Task: among 16 crystals of space group P-6m2, find one with a density of 2.99 g/cm³ ± 0.30 g/cm³. Candidates are calculated one by one with PBEsol in SIESTA. Known mean atomic masses of the candidates:

| candidate | mean atomic mass (u) |
|---|---|
| VWN2 | 65.7 |
| Zr3HfN4 | 63.5 |
| TiNbN2 | 42.2 |
| HfMoN2 | 75.6 |
| HfTaNi6 | 88.9 |
| MgZnO2 | 30.4 |
| Cu3SeO2 | 50.3 |
| InCu4Ag | 79.5 |
| ScTlCu2O4 | 55.1 |
| Sc2BrNF2 | 37.0 |
| LaPbP | 125.7 |
| ZrWC2 | 74.8 |
| Sc4CdPb | 83.2 |
| HfSiO4 | 45.1 |
| KSrCO3F | 29.4 |
| KCaCO3F | 22.6 |

Among crystals of space group P-6m2, earlier results indicate that a higher mean atomic mass mostly goes with a higher density. The choice of candidates was guided by this.

HfTaNi6 is calculated first: 12.21 g/cm³. Too high. Next is KCaCO3F, whose mean atomic mass is lower (22.6 u). Result: 2.67 g/cm³. From a straight line through the latest two points, a mean atomic mass of about 24.8 u is expected. KSrCO3F (29.4 u) is calculated next: 3.08 g/cm³. The crystal sought is therefore this one. No further candidates were examined.